**Finding the pressure at which ZrB2 (P6/mmm) reaches a target elastic constant C33**

To locate the pressure at which ZrB2 (P6/mmm) attains an elastic constant C33 of 482.7 GPa within 3.0 GPa, we performed PBEsol calculations in Quantum ESPRESSO at several settings. Runs are available at 0, 2.5, 5, 7.5 and 10 GPa and at no other setting.

Starting at 0 GPa, we obtain 453.7 GPa. The extreme setting used in the first run produced a value that was too low, which leaves only one side of the range open. The run with 2.5 GPa follows and gives 468.3 GPa. From a straight line through the last two points, the target should lie at about 5.0 GPa. The closest setting that can be used is 5 GPa, which yields 482.6 GPa. The result therefore agrees with the target of 482.7 GPa within the tolerance, and no further runs are needed.

The runs described above are listed in the table below in the order in which they were carried out.

| pressure (GPa) | C33 (GPa) |
|---|---|
| 0 | 453.7 |
| 2.5 | 468.3 |
| 5 | 482.6 |